At what biaxial strain in the (010) plane does the strain normal to the plane of Y2ScNbO7 (Cm) reach 1.501 %, to within 0.300 %? We answer this with calculations using PBE in VASP. Only the settings -2.4, -1.2, +1.2 and +2.4 % are open to calculation, and no values in between can be tried.

The search opens with a run at -2.4 %, which gives 3.174 %.
So far the value is too high. Physics gives a clear hint here: a crystal that is stretched in a plane usually gets thinner across it. Following that hint, we move to -1.2 % and obtain 1.573 %.
This result lies within the tolerance, which completes the search.